### Ionisation energy across a set of films that contain sulfur

Which of 13 films that contain sulfur has an ionisation energy of 4.810 eV, within 0.100 eV? The ionisation energy is calculated with HSE06@PBE in GPAW, one candidate at a time. Structural relaxation was done separately, with PBEsol, before these calculations.

The following table gives each candidate with its band gap, taken from earlier calculations.

```
candidate        crystal structure                   film  band gap (eV)
Al2CS(11-20)                  P3m1                  8.6 Å          2.204
ZnCd2SeS2(010)                Imm2                 12.1 Å          2.404
InAgS2(110)                  I-42d                  6.2 Å          2.517
SnPbSeS(11-20)                 R3m                  6.3 Å          0.630
SnS2(001)                    Fd-3m                  7.8 Å          1.947
LiGaSeS(100)                Pmn2_1                  7.8 Å          3.121
MgPbSeS(11-20)                 R3m                  6.0 Å          1.502
ZnSiCS(11-20)                    –  8 Å, S at the surface          1.627
YNbSN2(11-20)                P-6m2                  5.5 Å          2.111
ZnS(11-20)                  P6_3mc                  7.6 Å          3.860
KBiS2(11-20)                  R-3m                  6.1 Å          1.356
Pb2P2S7(001)                    C2                  7.3 Å          2.975
Hf3Sn3S4O8(010)                  –  7 Å, S at the surface          2.238
```

Earlier results for films that contain sulfur show that those with a larger band gap mostly have a higher ionisation energy. This trend guides the choice of candidates.

A first calculation for YNbSN2(11-20) gives 5.980 eV. The value is too high, so we turn to KBiS2(11-20), whose band gap is smaller at 1.356 eV. Its result is 4.599 eV. A straight line through the last two results puts the target at a band gap of about 1.471 eV. Of the remaining candidates, MgPbSeS(11-20) comes nearest (1.502 eV) and gives 4.877 eV. The crystal matches the target value 4.810 eV within the tolerance, which ends the search.